**Which biaxial strain in the (11-20) plane gives Pt4GeTe5 (R-3m) the wanted density?**

For Pt4GeTe5 (R-3m), the task is to find the biaxial strain in the (11-20) plane at which the density comes to 11.764 g/cm³, give or take 0.030 g/cm³. The runs were done with PBEsol in the unnamed plane-wave code. One thing to be aware of is that the setting cannot be varied freely. Runs are possible at -2.4, -1.2, 0, +1.2 and +2.4 % and at no other values.

The first run, at 0 %, gives 11.511 g/cm³. The current result is too low, and stretching a crystal usually lowers its density. Putting those two together, the next setting to try was -2.4 %. It gave 11.778 g/cm³.

That is within the tolerance, so the search stops here. To hit 11.764 g/cm³ exactly, interpolation between the runs suggests a setting near -2.27 %.